Searching crystals of the CsCl type for a given Debye temperature

Among 12 crystals of the CsCl type, we look for one with a Debye temperature within 10.00 K of 243.70 K. Calculations with SevenNet-l3i5 in SevenNet are run for one candidate at a time. Each candidate's mean atomic mass is already available, as the table shows.

```json
[
  {"candidate": "SrMg", "mean atomic mass (u)": 56},
  {"candidate": "TiCu", "mean atomic mass (u)": 56},
  {"candidate": "SrTl", "mean atomic mass (u)": 146},
  {"candidate": "NiB", "mean atomic mass (u)": 35},
  {"candidate": "TiRu", "mean atomic mass (u)": 74},
  {"candidate": "VMn", "mean atomic mass (u)": 53},
  {"candidate": "ScRu", "mean atomic mass (u)": 73},
  {"candidate": "LuAu", "mean atomic mass (u)": 186},
  {"candidate": "YCu", "mean atomic mass (u)": 76},
  {"candidate": "AlRu", "mean atomic mass (u)": 64},
  {"candidate": "AlNi", "mean atomic mass (u)": 43},
  {"candidate": "MgAg", "mean atomic mass (u)": 66}
]
```

Earlier results for crystals of the CsCl type show that those with a higher mean atomic mass mostly have a lower Debye temperature. This guides the choice. The first candidate is SrTl, with a Debye temperature of 113.12 K. The value falls short of the target, which points to a crystal with a lower mean atomic mass. YCu has 76 u, and its calculation gives 241.72 K. This meets the target: YCu gives 241.72 K, close enough to 243.70 K.